A crystal with the wanted minimum direct gap, picked from crystals that contain copper

Looking for a minimum direct gap of 3.56 eV within 0.04 eV among 10 crystals that contain copper, calculating one candidate at a time with MS2 in GPAW. The crystal structures were relaxed beforehand with PBEsol. For guidance, the mean atomic mass of each candidate, already known:

\begin{tabular}{lrr}
\hline
candidate & structure & mean atomic mass (u) \\
\hline
GaCuO2 & P6\_3/mmc & 41 \\
YInCu2O4 & C2/m & 49 \\
GaCuO2 & R-3m & 41 \\
ScInCu2O4 & C2/m & 44 \\
CuInS2 & R-3m & 61 \\
GaInCu2Se4 & I-4 & 78 \\
GaInCu2O4 & P-3m1 & 47 \\
KLi2CuO2 & I4mm & 25 \\
InCuO2 & P6\_3/mmc & 53 \\
TaNbCu6Se8 & P-42m & 80 \\
\hline
\end{tabular}

Among crystals that contain copper, a higher mean atomic mass mostly goes with a smaller minimum direct gap in earlier results. We use that to guide the choice. The first run is InCuO2, giving 1.16 eV. Too low, so we chose KLi2CuO2, with a lower mean atomic mass of 25 u. It gives 3.58 eV. That matches 3.56 eV within the tolerance, so this is our crystal.